**Controlling the band gap of AlPO4 (P3_121) through the pressure**

We searched for the pressure that brought the band gap of AlPO4 (P3_121) to 6.24 eV, within 0.03 eV, using PBEsol calculations performed with VASP. The grid of settings comprised 0, 5, 10 and 15 GPa only.

A first calculation was made at 0 GPa and gave 5.66 eV. Since the result from the extreme setting used first was too low, all remaining candidates lay on one side of it. The run with 5 GPa followed and yielded 5.99 eV. A linear estimate from the last two runs placed the target near 8.8 GPa, so the next run was made at 10 GPa, the closest available setting. It gave 6.15 eV. According to a linear estimate based on the last two runs, the target lay at about 12.8 GPa. The next run was therefore made at 15 GPa, giving 6.26 eV. This agreed with the target of 6.24 eV within the tolerance, and no more runs were needed after four runs.